### Finding the biaxial strain in the (0001) plane at which Al3GaO6 (R-3) reaches a target density

Here the task is to tune the biaxial strain in the (0001) plane until the density of Al3GaO6 (R-3) is 4.34 g/cm³, within 0.01 g/cm³. The runs are done with PBE in VASP 6.6.1. The settings you can choose from are -1, 0, +1 and +2 %, and nothing in between can be run.

At 0 %, the first calculation gives 4.27 g/cm³.

So far the value is too low. Since stretching a crystal usually lowers its density, the next run uses -1 %, which gives 4.33 g/cm³.

We are within the tolerance now, so the search stops here after two runs.